The band gap is calculated with AM05 in Elk 10.4.9 for one candidate at a time, until one of 10 crystals that contain silver gives 1.617 eV within 0.060 eV. Structures relaxed beforehand with PBEsol were used.

The following table gives the mean atomic mass of each candidate, known in advance.

| candidate | mean atomic mass (u) |
|---|---|
| Nb2CuAg (P4mm) | 89.31 |
| Ag2Pt2WMo3 (Pmm2) | 134.70 |
| AgAuS (Cmcm) | 112.30 |
| NaAgBrCl (R3m) | 61.55 |
| InAgO2 (R-3m) | 63.67 |
| Ca3Ag3AsP2 (P-62m) | 64.52 |
| Li2CuAgS2 (P-6m2) | 41.57 |
| NaAgBrF (R3m) | 57.44 |
| Ag2PdBr4 (P4/mmm) | 91.68 |
| AgHF2 (R-3m) | 36.72 |

In choosing among the candidates, use is made of the observation that, for crystals that contain silver, a higher mean atomic mass mostly goes with a smaller band gap. First, Ag2Pt2WMo3 is calculated. Its band gap is 0.000 eV. The result is too low. Ca3Ag3AsP2, whose mean atomic mass is lower at 64.52 u, follows and gives 0.000 eV. Too low. A lower mean atomic mass is chosen next, that of Li2CuAgS2 (41.57 u), which yields 0.239 eV. Since the value is too low, AgHF2 is calculated next for its lower mean atomic mass of 36.72 u. The result is 1.587 eV. The crystal sought is thus identified after four runs.